### Volume per atom of Ti2CS (P6_3/mmc) as a function of pressure

Target: a volume per atom of 11.62 Å³ for Ti2CS (P6_3/mmc), within 0.04 Å³. Setting: pressure. Method: LDA in SIESTA 5.4.2. The available settings are limited to 0, 2, 4 and 8 GPa.

We start at 0 GPa, which gives 11.90 Å³. The value so far is too high. Since pressure lowers the volume per atom, the next run uses 4 GPa, which gives 11.69 Å³. Right direction, but still short of the target. The next run is further along, at 8 GPa, and gives 11.48 Å³. No setting hits the target. 4 GPa and 8 GPa are neighbouring settings whose results bracket 11.62 Å³, but neither is within tolerance. The closer one is 4 GPa, at 11.69 Å³, and a straight line between the two results crosses 11.62 Å³ at about 5.3 GPa.